The task was to find the pressure at which the volume per atom of H5C9SClO (P-1) reached 10.7 Å³, within 0.1 Å³. This was answered with calculations using PET-MAD-S 1.6+D3(BJ) in UPET. Runs could be carried out only at 0, 0.5, 1 and 2 GPa.

The search began with a run at 0 GPa and a result of 11.1 Å³.

The value at that point was too high. Since pressure lowers the volume per atom, the next run used 0.5 GPa, which gave 10.7 Å³.

This was within the tolerance, and the search ended there.